## Screening of crystals that contain tin for a target minimum direct gap

Target: a minimum direct gap of 1.098 eV, within 0.070 eV, among 13 crystals that contain tin. Each candidate is calculated separately with GFN1-xTB in tblite.

Table: volume per atom of the candidates, from earlier calculations.

```
candidate,volume per atom (Å³)
Si5Ge6Sn (P-4m2),23.838
Si3SnC4 (Amm2),11.681
Si3SnC4 (Cm),11.728
Si5SnN8 (R-3m),9.275
Si5SnC6 (C2),11.539
ZrSi8SnC10 (R3m),12.004
Si2SnN4 (Imma),9.655
Si4Ge5Sn (I-4),23.847
Si7Ge8Sn (Cm),23.622
Si3Ge4Sn (Pmm2),24.103
Si7SnC8 (F-43m),11.471
Si9Sn (Cm),22.733
Si5Ge6Sn (Pm),23.789
```

Earlier results for crystals that contain tin show that those with a larger volume per atom mostly have a smaller minimum direct gap. This guides the choice of candidates.

The search begins with Si7SnC8, for which the calculated minimum direct gap is 1.915 eV. Above target, so the next choice is Si9Sn, with a larger volume per atom of 22.733 Å³. It yields 0.581 eV. The result is too low. ZrSi8SnC10, with a smaller volume per atom of 12.004 Å³, follows and gives 1.072 eV. With a deviation from 1.098 eV inside the tolerance, this crystal is the one sought.